Effect of thickness of a film with (110) faces on the band gap of InN (zinc blende), with a target value in view

At which thickness of a film with (110) faces does the band gap of InN (zinc blende) reach 1.153 eV, within 0.040 eV? I answer this with RPBE calculations in VASP 6.6.1. The crystal structures were relaxed beforehand with PBE. I can run calculations only at the following settings: 3.6, 7.1, 10.7 and 14.3 Å.

My first run is at 10.7 Å. It gives 0.427 eV.

This is too low. A single run does not tell me the direction, so I add a run at 3.6 Å and get 1.169 eV. This result lies within the tolerance of the target, and I stop after two runs.